Finding the biaxial strain in the (110) plane that gives PbTiO3 (P4mm) a target minimum direct gap

This brief looks for the biaxial strain in the (110) plane at which PbTiO3 (P4mm) has a minimum direct gap of 2.21 eV, to within 0.01 eV. The calculations use PBE and are run with GPAW. These calculations start from structures that had already been relaxed with PBEsol. For reference, the available settings are 0, +1, +2 and +3 %, and no others.

The search starts at +3 %, with a result of 2.27 eV. A value above the target at the outermost setting leaves settings on one side only. The next, +2 %, yields 2.25 eV. A straight line through the last two runs reaches the target at about 0.0 %. The nearest available setting is 0 %, which gives 2.14 eV. From the last two runs, a linear estimate gives roughly +1.3 %. The next run is at +1 %, the nearest available setting, with a result of 2.21 eV. With this, the target of 2.21 eV is reached within the tolerance, and no further runs are needed.